### Lattice parameter c of Si3GeSn2 (I-4m2) as a function of pressure

For Si3GeSn2 (I-4m2), the question is which pressure gives a lattice parameter c of 17.4849 Å within 0.0200 Å. Each run is a SevenNet-l3i5 calculation in SevenNet. Calculations are available only at 0, 1, 2 and 3 GPa.

A first calculation at 0 GPa yields 17.8386 Å. The value so far is too high. Since pressure usually shortens the lattice parameters, the next run uses 2 GPa, which gives 17.5961 Å. A straight line through the last two runs reaches the target at about 2.9 GPa. The nearest available setting, 3 GPa, gives 17.4902 Å. This is within the tolerance of the target, and the search ends after three runs.